We look for a crystal among 9 crystals that contain carbon whose product of resistivity and mean free path is 9.903 ×10⁻¹⁶ Ω m², to within 0.500 ×10⁻¹⁶ Ω m². Each candidate is calculated in turn, using PBE in VASP.

The table below gives the Fermi velocity of each candidate, taken from earlier calculations.

```
candidate  structure  mean Fermi velocity (×10⁵ m/s)
NbAlC2          P3m1                            4.09
HfWCN           P3m1                            3.55
VWCO             R3m                            4.02
ZrNbCN           R3m                            6.51
VWC2           P-6m2                            4.60
NbCrCN           R3m                            4.01
HfNbC2        P4/mmm                            7.01
Ti2CN           R-3m                            5.87
TiMoC           P3m1                            1.98
```

Earlier results for crystals that contain carbon show that those with a higher Fermi velocity mostly have a smaller product of resistivity and mean free path. This trend guides the choice of candidates.

The search begins with NbAlC2, which gives a product of resistivity and mean free path of 42.913 ×10⁻¹⁶ Ω m².

The value is above the target. The next candidate needs a higher Fermi velocity. HfNbC2 has 7.01 ×10⁵ m/s and gives 9.960 ×10⁻¹⁶ Ω m².

The tolerance is met by this crystal. The search took two runs in total.